**Search among crystals of space group I4/mcm for a target mean nearest-neighbour distance**

Among 12 crystals of space group I4/mcm, one with a mean nearest-neighbour distance of 2.3838 Å (tolerance 0.0200 Å) is sought. Candidates are calculated one by one using r2SCAN in GPAW.

The mean atomic mass is already known for all candidates and is listed as follows.

```
candidate,mean atomic mass (u)
InSe,96.90
WSb2,142.45
TlSe,141.68
ScTlSe2,101.82
Mo2B,67.57
BaPbO3,78.51
InP,72.90
V5SiB2,38.05
Ta5Ge3,140.33
AlGaTe2,87.98
Hf2Ge,143.20
Ta2Ni,140.20
```

Guiding rule, from earlier results for crystals of space group I4/mcm: the mean atomic mass and the mean nearest-neighbour distance mostly rise together, so a higher mean atomic mass points to a larger mean nearest-neighbour distance. First candidate: AlGaTe2. Calculated mean nearest-neighbour distance: 2.8175 Å. The result is too high. V5SiB2, with a lower mean atomic mass (38.05 u), follows and gives 2.1797 Å. Below target. The next candidate, Mo2B, has a higher mean atomic mass of 67.57 u and returns 2.3756 Å. That matches the target of 2.3838 Å, so this crystal is the one sought. The search is complete after three runs.